# Dependence of the minimum direct gap of Mg2ScGa3O8 (Cm) on biaxial strain in the (001) plane

At what biaxial strain in the (001) plane does the minimum direct gap of Mg2ScGa3O8 (Cm) reach 2.575 eV within 0.008 eV? Runs with PBE in Quantum ESPRESSO 7.5 settle this. Calculations are available only at -1.5, -0.75, 0, +0.75 and +1.5 %, so the answer must be chosen from these settings.

In the first run, at 0 %, the value obtained is 2.557 eV. The value is too low so far, and the direction of change is not yet known, so −0.75 % is tried next. The result is 2.597 eV. The target of 2.575 eV falls between the results for the neighbouring settings −0.75 % and 0 %, yet both miss it by more than the tolerance. The nearest result is 2.557 eV for 0 %. Linear interpolation places the target at about −0.34 %.